The task is to identify which of 16 crystals of space group Cm reaches a minimum direct gap of 4.753 eV within 0.090 eV. Calculations with PBEsol in Quantum ESPRESSO treat one candidate at a time. Earlier calculations provide the formation energy for all candidates. These values are collected below.

\begin{tabular}{lr}
\hline
candidate & formation energy (eV/atom) \\
\hline
Mg10TeSe8S & -1.18 \\
ScZn2Al3O8 & -2.55 \\
Al4SbAs3 & -0.34 \\
Zn6Cd2SeS7 & -0.73 \\
YInN2 & -0.88 \\
Zn3PbTe2Se2 & -0.38 \\
GaAlSb2 & -0.11 \\
Y2HfSiO7 & -3.43 \\
LaBi3O8 & -1.46 \\
Mg3HgO4 & -2.03 \\
ZnCd3Se2S2 & -0.61 \\
Al2GaAsP2 & -0.47 \\
MgVSbO6 & -2.04 \\
Tl3AsSe2S & -0.27 \\
ZnCd3Te4 & -0.36 \\
Zn2Cd2TeSe3 & -0.51 \\
\hline
\end{tabular}

Among crystals of space group Cm, a higher formation energy mostly goes with a smaller value of minimum direct gap, according to earlier results. The search makes use of this.

1. The search starts with LaBi3O8, whose minimum direct gap comes out as 1.217 eV.
2. This result is too low, so the next candidate has a lower formation energy: ScZn2Al3O8, with -2.55 eV/atom. It gives 2.516 eV.
3. The result lies below the target. The search therefore moves to Y2HfSiO7, whose formation energy is lower at -3.43 eV/atom, and obtains 4.752 eV.

The crystal therefore meets the requirement, and no further candidate is examined.